**Crystals with the half-Heusler structure screened by net spin moment per atom**

This search looked among 11 crystals with the half-Heusler structure for one with a net spin moment per atom of 1.37 μB, within 0.03 μB. Candidates were calculated one after another using r2SCAN in VASP.

Before the search, the volume per atom of each candidate was already known from earlier calculations:

| candidate | volume per atom (Å³) |
|---|---|
| MnPdSb | 19.9 |
| TiCuMo | 17.9 |
| VWSi | 17.0 |
| MnPtAs | 17.9 |
| VNiP | 13.3 |
| MnPtSi | 16.5 |
| MnPtSb | 20.0 |
| AlCoNi | 13.6 |
| HoPtSb | 23.9 |
| TmNiP | 17.0 |
| GdPtBi | 25.6 |

Earlier results for crystals with the half-Heusler structure showed that those with a larger volume per atom mostly had a larger net spin moment per atom. This guided the choice of candidates.

First, MnPtSi was calculated, giving 1.16 μB. This was too low, so a crystal with a larger volume per atom came next: TiCuMo, with a volume per atom of 17.9 Å³. It gave 1.00 μB. Contrary to the rule of thumb, TiCuMo took the value further from the target. The volume per atom alone did not decide the outcome, and the search went on. Since the value was too low, MnPtSb was calculated next, as its volume per atom of 20.0 Å³ was larger. The result was 1.38 μB. The target of 1.37 μB was met by MnPtSb, at 1.38 μB, after three runs.